### Selection of crystals that contain silicon by effective electron mass

Among 12 crystals that contain silicon, one is sought whose effective electron mass lies within 0.040 mₑ of 0.538 mₑ. Candidates are calculated one after the other, using SCAN in VASP. Before these calculations, each structure had been relaxed with r2SCAN.

For each candidate, the minimum direct gap is known from earlier calculations. The values follow.

```
candidate          minimum direct gap (eV)
HfSi2GeO8 (Pmmm)                       2.2
HfSi3Ge2N8 (Pm)                        3.0
In2Si2O7 (C2/m)                        3.5
ZrSiGe2O6 (Amm2)                       3.5
Si6Ge3Sn3N16 (P1)                      3.1
Si3Sn9O16 (C222)                       1.5
Zr3Si6Ge3N16 (P1)                      3.2
ZrSi2GeO8 (P3m1)                       4.7
SiGe3Sn2N8 (Pm)                        1.8
HfSi3PbO9 (P-6c2)                      4.1
Si2CO6 (C222)                          6.7
TiSiO4 (P-3m1)                         3.7
```

Within crystals that contain silicon, the effective electron mass is mostly larger where the minimum direct gap is larger. Earlier results show this trend. It guides which candidate comes next.

1. Starting with HfSi2GeO8 gives 0.494 mₑ.
2. Too low. Si6Ge3Sn3N16 is chosen next for its larger minimum direct gap of 3.1 eV. The result is 0.339 mₑ.
3. Si6Ge3Sn3N16 did not behave as the rule of thumb expects. Its result went further from the target. So the minimum direct gap alone does not decide. Since the result is too low, I moved to TiSiO4, whose minimum direct gap is larger at 3.7 eV. The result is 1.282 mₑ.
4. The last two points, joined by a straight line, reach the target near a minimum direct gap of 3.2 eV. Zr3Si6Ge3N16 is the nearest candidate left (3.2 eV). It gives 0.522 mₑ.

The search ends with this crystal, after four runs. Its result is within the tolerance.